The aim is to find, among 11 crystals that contain gallium, one with an elastic constant C11 of 128.72 GPa, to within 6.00 GPa. Candidates are calculated one after another with r2SCAN, using VASP. From previous calculations, the volumes per atom of the candidates are:

| candidate | volume per atom (Å³) |
|---|---|
| AlGaNi2 (Heusler) | 11.79 |
| Al2GaInSb4 (P-4m2) | 30.71 |
| GaIn2As3 (P3m1) | 26.59 |
| Cr2Ga (I4/mmm) | 12.20 |
| Ga4SbN3 (P6_3mc) | 15.00 |
| Ga4AsP3 (I-42m) | 20.81 |
| GaInCu2O4 (P-3m1) | 12.35 |
| AlGaIn2Sb4 (P-4m2) | 32.08 |
| ScGaCu2O4 (P-3m1) | 11.91 |
| Al2GaP3 (P3m1) | 20.41 |
| MgGa2O4 (spinel) | 10.40 |

The choice is guided by a trend seen earlier for crystals that contain gallium. Those with a larger volume per atom mostly show a lower elastic constant C11.

1. The search begins with AlGaIn2Sb4, whose elastic constant C11 is 89.34 GPa.
2. The result is too low. We move to a crystal with a smaller volume per atom, GaIn2As3 (26.59 Å³), which gives 107.28 GPa.
3. From the last two results, a straight line meets the target at a volume per atom of roughly 20.03 Å³. Among those left, Al2GaP3 is nearest with 20.41 Å³, and its result is 172.80 GPa.
4. The result is too high. We move to a crystal with a larger volume per atom, Ga4AsP3 (20.81 Å³), which gives 136.61 GPa.

No crystal was found. Over four runs, the results narrowed the expected volume per atom to the range from 20.81 Å³ to 26.59 Å³, and the rule used for the search points to the same range. None of the remaining candidates has a volume per atom there. Ga4AsP3 came closest, with 136.61 GPa.